## Finding the biaxial strain in the (0001) plane that gives Ru (hcp) a desired phonon-limited resistivity at 300 K

At which biaxial strain in the (0001) plane does the phonon-limited resistivity at 300 K of Ru (hcp) come to 8.31 μΩ cm, within 0.09 μΩ cm? We settle this by calculations with r2SCAN in the unnamed plane-wave code. Calculations are available only at the following settings: 0, +1, +2 and +3 %.

At +1 %, the first run gives 6.99 μΩ cm. Since the result is too low and one point says nothing about the trend, we add a run at +3 %. It gives 8.33 μΩ cm. Since this agrees with 8.31 μΩ cm within the tolerance, the search is complete after two runs. Interpolated between the runs, the setting for exactly 8.31 μΩ cm is about +2.97 %.